The lattice parameter a of BP (zinc blende) is to be brought to 4.481 Å, within 0.003 Å, by choosing the pressure. Each run is a PBE+D4 calculation in CP2K. Restrict the search to 0, 2, 4, 6 and 8 GPa, since these are the only settings at which runs can be carried out.

The first run, at 6 GPa, gives 4.450 Å.

The current result is too low. Given that pressure usually shortens the lattice parameters, 2 GPa is the sensible next choice, and it yields 4.483 Å.

This falls within the tolerance, which ends the search.

Interpolation between the runs puts the exact value of 4.481 Å at about 2.24 GPa.